### WC (WC type): share of W replaced by Mo needed for a given lattice parameter c

Target: a lattice parameter c of 2.8543 Å (within 0.0030 Å) for WC (WC type). The share of W replaced by Mo is varied and each setting is calculated with PET-MAD-S 1.6 in UPET 0.3.1. The entries for this crystal cover 0, 33.3, 66.7 and 100 % and no other settings.

The search begins at 100 % with a result of 2.8021 Å. Because the first run, at the end of the range, gave too low a value, all remaining candidates lie on one side. The next is 66.7 %, with a result of 2.8237 Å. By linear estimate from the last two runs, the target lies near 20 %. The run at 33.3 %, the closest setting available, gives 2.8395 Å. The last two results, joined by a straight line, point to about 2 %. At 0 %, the nearest setting, the result is 2.8543 Å. This value is close enough to 2.8543 Å, so no further runs are needed. Total: four runs.

The table that follows lists each run described above, in order.

| share replaced (%) | c (Å) |
|---|---|
| 100 | 2.8021 |
| 66.7 | 2.8237 |
| 33.3 | 2.8395 |
| 0 | 2.8543 |